Selection of crystals of space group Pm by formation energy

Calculations with PBE in VASP are made, one candidate after another, to find which of 12 crystals of space group Pm reaches a formation energy of −0.52 eV/atom within 0.03 eV/atom. Earlier calculations provide the volume per atom for every candidate. These values are given in the following table.

| candidate | volume per atom (Å³) |
|---|---|
| In2BSb2As | 27.61 |
| TiNb3Ru5W | 15.54 |
| Zr2NbNiSi4 | 15.89 |
| CuAg2Sn | 17.92 |
| Lu2V3Cu9P7 | 13.64 |
| Hf2TiMoSi4 | 15.88 |
| Al2In2SbAs2P | 27.07 |
| AlGa2InAs4 | 25.12 |
| Ta3Nb3C4N2 | 12.02 |
| IrRu3Si4 | 13.74 |
| Ta3MoSi4 | 15.21 |
| MnCr11AsP6 | 12.10 |

The selection is guided by a trend found earlier for crystals of space group Pm: those with a larger volume per atom tend to have a higher formation energy.

1. For Ta3MoSi4, the first candidate, the calculation yields −0.36 eV/atom.
2. As the result exceeds the target, the next candidate should have a smaller volume per atom. Ta3Nb3C4N2, with 12.02 Å³, gives −0.52 eV/atom.

The search thus ends with this crystal, whose value matches the target of −0.52 eV/atom within the tolerance.